## Search over biaxial strain in the (010) plane for a target mean nearest-neighbour distance in Al3GaO6 (Cm)

For Al3GaO6 (Cm), we look for the biaxial strain in the (010) plane that gives a mean nearest-neighbour distance of 1.8257 Å within 0.0020 Å, using r2SCAN calculations in the unnamed code. The setup permits runs at 0, +1.5, +3 and +4.5 %. No intermediate or further settings enter the calculation.

At 0 %, the first calculation yields 1.7939 Å. The current value is too low. Since stretching a crystal usually moves its atoms apart, the search moves to +3 %, which gives 1.8144 Å.

A straight line through the two latest runs points to about +4.7 %. The closest available setting, +4.5 %, returns 1.8248 Å. With this result inside the tolerance around the target of 1.8257 Å, the search concludes after three runs.